**Biaxial strain in the (001) plane needed for a given minimum direct gap in LaAlO3 (cubic perovskite)**

We search for the biaxial strain in the (001) plane that brings the minimum direct gap of LaAlO3 (cubic perovskite) to 3.32 eV. The tolerance is 0.02 eV. All runs use PBE in SIESTA 5.4.2. Structure relaxation was done separately, with LDA. Runs are possible only at 0, +0.75, +1.5 and +2.25 %.

A run at 0 % comes first. It gives 3.66 eV. The first run at an extreme setting gave a value that was too high. This leaves settings on one side only. We therefore try +1.5 %. The result is 3.44 eV. A straight line through the two latest points suggests +2.32 %. Running at +2.25 %, as close as the settings allow, gives 3.33 eV. This falls within the tolerance of the target value, 3.32 eV. The search ends after three runs.

The following table collects every run, in order of execution.

```
strain (%),minimum direct gap (eV)
0,3.66
1.5,3.44
2.25,3.33
```